Which of 12 crystals of space group R3 has a band gap of 1.13 eV, within 0.10 eV? We calculate the band gap with RPBE in Quantum ESPRESSO, one candidate at a time. All structures were relaxed with PBEsol before these calculations. The following list shows the mean atomic mass, known for all candidates.

```
candidate,mean atomic mass (u)
Mn3MoGe4,68.91
LiTa2AgO6,57.27
Mn3SeO6,33.98
Sc2GaInO6,37.04
Li2NbBiO6,41.18
Fe3MoGe4,69.25
Mn3TeO6,38.84
Co3MoGe4,70.41
Ti3MoGe4,66.26
AlGa3O6,33.21
FeCoBi2O6,62.87
NaLiTa2O6,48.78
```

Earlier results for crystals of space group R3 show a trend: as the mean atomic mass grows, the band gap mostly falls. This trend steers the choice of the next candidate.

1. The first calculation treats AlGa3O6 and yields 3.53 eV.
2. That is too high, so the next candidate has a higher mean atomic mass: Mn3MoGe4, at 68.91 u. It gives 0.00 eV.
3. The linear estimate from the last two results is a mean atomic mass of about 57.48 u. The nearest remaining candidate is LiTa2AgO6, at 57.27 u, which gives 2.31 eV.
4. By a straight line through the last two results, the target lies near a mean atomic mass of 63.22 u. Closest among those left is FeCoBi2O6 with 62.87 u, and it gives 0.43 eV.

The search ends without a match. The results so far and the search rule place the wanted crystal at a mean atomic mass between 57.27 u and 62.87 u, but no untried candidate falls in that range. The closest result is that of FeCoBi2O6, at 0.43 eV.